The task is to find the pressure that puts the density of ZrVSiGe (Pmm2) at 6.52 g/cm³, with a tolerance of 0.02 g/cm³. We calculate with PET-MAD-S 1.6, using UPET 0.3.1. The available settings are 0, 2.5, 5, 7.5 and 10 GPa. There are no runs at any other setting.

First run, at 0 GPa: 6.18 g/cm³.
We know that pressure raises the density. With the current value too low, that points to 2.5 GPa, and the run there gives 6.30 g/cm³.
Draw a straight line through the last two points: it hits the target near 7.1 GPa. We take 7.5 GPa, the closest setting, and get 6.52 g/cm³.
That is close enough to 6.52 g/cm³, within the tolerance, so the search ends after three runs.